# Finding a crystal with a set ionisation energy among films that contain hafnium

I searched 12 films that contain hafnium for one with an ionisation energy of 8.282 eV, allowing 0.100 eV either way. The ionisation energy of each candidate came from a separate HSE06@PBE calculation in GPAW. The structures were not relaxed with the same method. That step had been done with PBE beforehand. The table below lists the band gap for each candidate, as known from earlier calculations.

| candidate | crystal structure | film | band gap (eV) |
|---|---|---|---|
| Zr2HfO6(010) | – | 8 Å, Hf at the surface | 3.487 |
| HfO2(001) | P2_1/c | 5.2 Å | 6.072 |
| ZrHfO4(100) | Pmmn | 5.4 Å | 4.414 |
| HfSn3O8(010) | Cmmm | 10.3 Å | 2.792 |
| HfSnS4(110) | Imma | 10.4 Å | 1.878 |
| MgHfN2(110) | I-42d | 6.9 Å | 2.226 |
| HfSnO4(001) | P2/c | 5.3 Å | 3.720 |
| Hf2S3O(001) | P2_1 | 19.7 Å | 2.411 |
| HfPbS3(010) | Pnma | 3.8 Å | 3.420 |
| HfSiO4(100) | I-4m2 | 3.7 Å | 5.507 |
| HfGeTe4(110) | Cmc2_1 | 3.8 Å | 2.000 |
| Sr2ZrHfO6(001) | P2_1/c | 8.8 Å | 5.103 |

For films that contain hafnium, earlier results suggest a trend: the band gap and the ionisation energy tend to rise together, so those with a larger band gap mostly have a higher ionisation energy. This guides which one to pick.

The first candidate is HfSnS4(110), and its ionisation energy comes out at 6.865 eV. The value is too low. Going to a larger band gap leads to Zr2HfO6(010) at 3.487 eV, which gives 5.091 eV. This time the rule of thumb failed: Zr2HfO6(010) ended up further from the target. Clearly there is more to it than the band gap, but the search continues. Since the value falls short, the next candidate is HfO2(001), whose band gap of 6.072 eV is larger. The result is 8.326 eV. That is close enough to 8.282 eV, so the search stops with this crystal.